### Screening crystals that contain zinc for a target maximum zone-centre phonon frequency without LO shift

The question here is which of 12 crystals that contain zinc has a maximum zone-centre phonon frequency without LO shift of 255 cm⁻¹, to within 10 cm⁻¹. I calculated the maximum zone-centre phonon frequency without LO shift of the candidates one after another with PET-OMAD-S, using UPET.

For all candidates the mean atomic mass is available beforehand. I list it in the following table.

| candidate | structure | mean atomic mass (u) |
|---|---|---|
| HfZnCu2S4 | I-4 | 62 |
| Na2ZnSnSe3S | Cm | 62 |
| Mg3ZnO4 | Pm-3m | 25 |
| ZnCdTeSe | Pmm2 | 96 |
| Zn2TeS | R3m | 73 |
| ZnAg2SnS4 | I-4 | 66 |
| Zn2AlAg2As | P4mm | 75 |
| Zn2AsI | P-6m2 | 83 |
| CaZnO2 | P-4m2 | 34 |
| Zn3Cd3HgSe7 | R3m | 92 |
| ZnAl7 | P4/mmm | 32 |
| Mg4ZnSb | R-3m | 47 |

Among crystals that contain zinc, a higher mean atomic mass has in earlier calculations mostly gone together with a lower maximum zone-centre phonon frequency without LO shift, and I relied on this to choose the next candidate.

1. The first candidate was ZnCdTeSe, for which I obtained a maximum zone-centre phonon frequency without LO shift of 186 cm⁻¹.
2. With the result too low, I selected Zn2AsI, which has a lower mean atomic mass of 83 u. It yielded 193 cm⁻¹.
3. Since the result is below the target, the next candidate was ZnAg2SnS4, with a lower mean atomic mass of 66 u. This gave 332 cm⁻¹.
4. A straight line through the last two results puts the target at a mean atomic mass of about 75 u. Of the remaining candidates, Zn2AlAg2As comes closest, at 75 u, and it gave 249 cm⁻¹.

The crystal thus meets the criterion, and the search was complete after four runs.